## Target surface energy for Si3C (Fmm2): scan of thickness of a film with (100) faces

Sought: the thickness of a film with (100) faces at which Si3C (Fmm2) has a surface energy of 1.568 J/m², within 0.004 J/m². Calculations with Tersoff in LAMMPS 22 Jul 2025. Of all settings, only 5.1, 6.8, 8.5 and 10.2 Å can be used for runs.

At 10.2 Å: 1.555 J/m².

With the value from the extreme setting too low, the search moves inward to 8.5 Å, which gives 1.566 J/m².

The search is complete after two runs, as this result lies within tolerance.